# Finding a target maximum zone-centre phonon frequency without LO shift among crystals that contain silver

The search covers 12 crystals that contain silver and looks for a maximum zone-centre phonon frequency without LO shift of 256 cm⁻¹ ± 20 cm⁻¹. Each candidate gets its own HSE06 calculation in the unnamed plane-wave code. The mean atomic mass of every candidate is already known:

```
candidate           mean atomic mass (u)
LiAgB2S4 (I-4)                        33
Al4Ni3Ag (P4/mmm)                     49
Ag3Sn (Pmmn)                         111
SrAgGe3 (I4mm)                        83
Cu5Ag (P4/mmm)                        71
BaAgSeF (P4/nmm)                      86
LiAgB2Se4 (I-4)                       57
CuAg2 (I4/mcm)                        93
Al2Ag2SeS3 (C2)                       56
SrAg2S2 (I4_1/amd)                    73
ZnAg2SiSe2S2 (C2)                     66
Al5Ag (C2/m)                          40
```

The choice follows a trend seen in earlier results for crystals that contain silver. Those with a higher mean atomic mass mostly have a lower maximum zone-centre phonon frequency without LO shift.

1. The first candidate is LiAgB2S4, with a maximum zone-centre phonon frequency without LO shift of 691 cm⁻¹.
2. The result exceeds the target. We move to a higher mean atomic mass and pick CuAg2 (93 u), which gives 245 cm⁻¹.

That is within the tolerance, so this crystal is the one sought. The search stops here.